The task here is to find the strain along [11-20] under uniaxial stress at which Si4SnC5 (P3m1) has a volume per atom of 11.625 Å³, allowing 0.020 Å³ either way. The calculations use PBEsol in Quantum ESPRESSO 7.5. The settings at which I am able to carry out runs are 0, +1.5, +3 and +4.5 %.

I begin at +4.5 %, which gives 11.726 Å³. My result is too high at this point. Since stretching a crystal usually gives it more volume, the next setting should be +1.5 %. It gives 11.510 Å³. A linear estimate based on the last two runs gives about +3.1 %. Since +3 % is the nearest setting available, I run it and find 11.618 Å³. This result lies within the tolerance of the target value, so no further run is needed.